### Finding the biaxial strain in the (10-10) plane at which InAlN2 (P3m1) reaches a target Young's modulus

We sought the biaxial strain in the (10-10) plane at which the Young's modulus of InAlN2 (P3m1) reaches 188.0 GPa, within 0.4 GPa, using PBEsol calculations in Quantum ESPRESSO 7.5. Runs can be carried out only at -3.6, -2.4, -1.2 and 0 %, with no intermediate settings.

At 0 %, the initial run returns 196.6 GPa.

With the first run placed at one end of the range of settings and its result too high, all remaining candidates lie on a single side. Among them, -2.4 % comes next, and it gives 192.9 GPa.

Moving in the same direction to -3.6 %, since the last step had not gone far enough, we find 188.3 GPa.

This value is within the tolerance, so the search ends after three runs.